Using PBEsol in VASP, the lattice parameter a of 8 crystals of space group Fm-3m that contain sulfur is calculated one candidate at a time until one lies within 0.0100 Å of 9.2179 Å. The mean atomic mass of each candidate is already known and is listed below.

```
candidate	mean atomic mass (u)
LaYTi2S6	51.6
ScPb2PS6	68.3
SrLaNi2S6	53.6
La2TiCoS6	57.7
CaLaNi2S6	48.9
Ba2SrSO6	49.0
AlPb2PS6	66.5
BaLaNi2S6	58.6
```

Earlier results for crystals of space group Fm-3m that contain sulfur show that those with a higher mean atomic mass mostly have a larger lattice parameter a. This trend guides the choice of candidates.

For the first candidate, La2TiCoS6, the lattice parameter a comes out as 9.1031 Å. Below the target, the search moves to a higher mean atomic mass and takes BaLaNi2S6 (58.6 u). This gives 9.0501 Å. Contrary to the rule of thumb, BaLaNi2S6 lies further from the target. The mean atomic mass alone does not decide the result, and the search goes on. Being below the target, this calls for a higher mean atomic mass. AlPb2PS6, at 66.5 u, gives 9.2188 Å. With a result inside the tolerance, this is the crystal sought, found after three runs.